**Tuning the extinction coefficient at 589 nm of CaAg2S2 (P-3m1) by pressure**

Task: find the pressure at which CaAg2S2 (P-3m1) has an extinction coefficient at 589 nm of 0.37 ± 0.01, using LDA in Elk. Before the property calculations, each structure was relaxed with HSE06. You can run the calculation at 0, 5, 10 and 20 GPa, but at no other setting.

At 20 GPa, the first result is 0.28. An extreme setting was tried first. Its result falls short of the target, which leaves settings on one side only. Next: 10 GPa, with 0.32. A linear estimate based on the last two runs gives about −2.5 GPa. The closest setting available is 0 GPa, with 0.37. The result is close enough to 0.37, and the search ends here.